Screening crystals that contain oxygen by band gap

This search uses PBEsol in the unnamed plane-wave code to calculate the band gap of 9 crystals that contain oxygen, one at a time, until one comes to 5.8 eV within 0.2 eV.

The mean atomic mass of each candidate is already known and is listed below.

```
candidate          mean atomic mass (u)
LiOsO3 (R-3c)                        49
SiO2 (Ima2)                          20
Lu2NiO4 (I4/mmm)                     68
ZrNb2Pb3O9 (P4mm)                    70
MgCu3O4 (P4/mmm)                     35
Sc2SiSnO7 (Cm)                       32
SrSO3 (P2_1/m)                       34
SnO2 (Pbcn)                          50
BaSnP2O8 (C2/m)                      37
```

In earlier results for crystals that contain oxygen, a smaller band gap mostly came with a higher mean atomic mass, so the mean atomic mass serves as a guide.

Candidate one is SrSO3, and it gives 4.3 eV.

Below target. Next is SiO2, chosen for its lower mean atomic mass (20 u), and it gives 5.7 eV.

This crystal meets the target, so the search is done.